Finding the right strain along [0001] under uniaxial stress for the volume per atom of MoC (WC type)

For MoC (WC type), we want a volume per atom of 9.938 Å³ (within 0.006 Å³) and ask which strain along [0001] under uniaxial stress gives it. Calculations with LDA in GPAW 26.7.0 were used to find out. Our choice was restricted to the settings we could actually run, which were -1, -0.5, 0, +0.5 and +1 %.

At -0.5 %, the result is 9.921 Å³. Since stretching a crystal usually gives it more volume and our value was too low, it made sense to try 0 % next. That run gave 9.950 Å³. In the end no setting worked. The settings -0.5 % and 0 % are neighbours, and 9.938 Å³ falls between their results, yet both miss the tolerance. The nearest is 0 %, giving 9.950 Å³, and a linear interpolation puts the target at roughly -0.21 %.